Finding the share of Zr replaced by Hf that gives ZrO2 (Pca2_1) a chosen formation energy

The question is which share of Zr replaced by Hf brings the formation energy of ZrO2 (Pca2_1) to -3.674 eV/atom, within 0.005 eV/atom. Calculations with PBEsol in SIESTA 5.4.2 answer it. Runs are possible only at 0, 25, 50, 75 and 100 %.

Starting at 100 % yields -3.689 eV/atom. The first setting lay at the edge of the range. The resulting value was too low. The search could only continue in one direction. It continued with 50 %. The value there is -3.640 eV/atom. A straight line through the last two runs reaches the target near 85 %. The nearest available setting is 75 %. It gives -3.664 eV/atom. No available setting hits -3.674 eV/atom within the tolerance. The target lies between the results for 75 % and 100 %. The closest is 75 %, with -3.664 eV/atom. Interpolating linearly between 75 % and 100 % gives about 85 %.